# Determination of the pressure that gives MgCdS2 (R-3m) a prescribed mean nearest-neighbour distance

For MgCdS2 (R-3m), the pressure is sought at which the mean nearest-neighbour distance equals 2.6206 Å, within 0.0060 Å. Calculations with PBE, carried out in Quantum ESPRESSO, provide the answer. Only the settings 0, 4, 8 and 12 GPa are accessible to calculation.

A first calculation at 8 GPa yields 2.5830 Å.

The next run uses 4 GPa and gives 2.6195 Å. This setting was chosen because the value so far was too low, and pressure usually brings the atoms closer together. The result is thus close enough to the target, and the search is complete after two runs.